# Pressure needed for a given lattice parameter b in ZrHf2O6 (Immm)

Which pressure gives ZrHf2O6 (Immm) a lattice parameter b of 5.036 Å, within 0.003 Å? Runs with PBEsol in VASP 6.6.1 settle it. The available settings are 0, 3, 6 and 9 GPa, and no others can be run.

First run: 3 GPa, result 5.018 Å.

So far the result is too low. Because pressure usually shortens the lattice parameters, the search moves to 0 GPa, which gives 5.036 Å.

This meets the target of 5.036 Å within the tolerance, and the search ends after two runs.